The task is to find, among 10 crystals of two elements, a crystal with a shortest interatomic distance of 1.91 Å. The tolerance is 0.03 Å. The calculations use r2SCAN in the unnamed plane-wave code, one candidate at a time.

The table below lists the mean atomic mass of each candidate. These values are already known.

| candidate | mean atomic mass (u) |
|---|---|
| LaMg (CsCl type) | 81.6 |
| CoPt (P4/mmm) | 127.0 |
| PtS (NiAs type) | 113.6 |
| PdGe (Pnma) | 89.5 |
| AlN (zinc blende) | 20.5 |
| CdO (rock salt) | 64.2 |
| SnTe (rock salt) | 123.2 |
| TiSi2 (Cmcm) | 34.7 |
| ZnS (wurtzite) | 48.7 |
| MgTe (wurtzite) | 76.0 |

Earlier results for crystals of two elements help here. In them, mean atomic mass and shortest interatomic distance mostly increase together. The choice of candidate follows from this.

1. The first crystal tried is MgTe. The result is 2.80 Å.
2. The result is too high. The search moves to a lower mean atomic mass. The next candidate is AlN, at 20.5 u. It yields 1.89 Å.

The result lies within the tolerance. So this is the crystal sought.